A search among films with (001) faces that contain oxygen for a given electron affinity

Which of 12 films with (001) faces that contain oxygen has an electron affinity of 3.48 eV, within 0.10 eV? To find out, we calculate the electron affinity for one candidate after another with LDA in VASP 6.6.1. These calculations start from structures that had already been relaxed with PBE.

The table below collects the band gap for every candidate, taken from earlier calculations.

```
candidate,crystal structure,film,band gap (eV)
Ga2O3(001),C2/m,11.4 Å,0.91
ZrSiO4(001),I4_1/a,8.0 Å,4.00
ZrO2(001),P2_1/c,8.0 Å,3.80
TiO2(001),C2/m,12.7 Å,2.38
BaO2(001),I4/mmm,6.9 Å,2.36
SiGeO4(001),P2_1,21.4 Å,2.41
WPbO4(001),I4_1/a,12.3 Å,3.23
MgGeO3(001),C2/m,11.8 Å,2.41
SiO2(001),P4_12_12,5.3 Å,3.26
ScTaO4(001),P2/c,7.7 Å,2.87
LaNbO4(001),I4_1/a,8.8 Å,3.79
Ti3S2O4(001),–,"9 Å, S at the surface",0.55
```

To pick candidates, we rely on what earlier results for films with (001) faces that contain oxygen show: those with a larger band gap mostly have a smaller electron affinity.

For MgGeO3(001), the first candidate, the calculation yields 4.92 eV. The target lies below this value. The next crystal should have a larger band gap, and LaNbO4(001), at 3.79 eV, is chosen. Its result is 3.43 eV. With this result the search is complete, as this crystal is the one we set out to find.